Finding a crystal with the wanted density among crystals of two elements

We search 11 crystals of two elements for one with a density of 4.283 g/cm³, within 0.300 g/cm³, and calculate each candidate in turn with PBE+D3(BJ) in the unnamed code.

Below, each candidate comes with its known mean atomic mass.

| candidate | mean atomic mass (u) |
|---|---|
| As2Te3 (C2/m) | 106.53 |
| TaF5 (I4/m) | 45.99 |
| Si3As4 (P-43m) | 54.85 |
| SbBr3 (C2/m) | 90.37 |
| CO2 (I-42d) | 14.67 |
| HfO2 (Pca2_1) | 70.16 |
| KP3 (I4/mcm) | 33.00 |
| SiC3 (Pmm2) | 16.03 |
| WO2 (P6_3/mmc) | 71.95 |
| Sb2Se3 (C2/m) | 96.09 |
| MoN (zinc blende) | 54.98 |

For crystals of two elements, earlier results link a higher mean atomic mass to a higher density in most cases, and we pick candidates accordingly.

1. For MoN, the first candidate, we get 7.428 g/cm³.
2. Too high, so we pick CO2, with a lower mean atomic mass of 14.67 u, and get 3.159 g/cm³.
3. A straight line through the last two results puts the target at a mean atomic mass of about 25.28 u. Of the crystals left, KP3 comes nearest, with 33.00 u. It gives 1.210 g/cm³.
4. The result for KP3 moves away from the target, against the rule of thumb, so the mean atomic mass does not decide everything. Since the value is too low, we try Si3As4, which has a higher mean atomic mass (54.85 u). It gives 4.318 g/cm³.

This crystal matches the target of 4.283 g/cm³, and the search ends.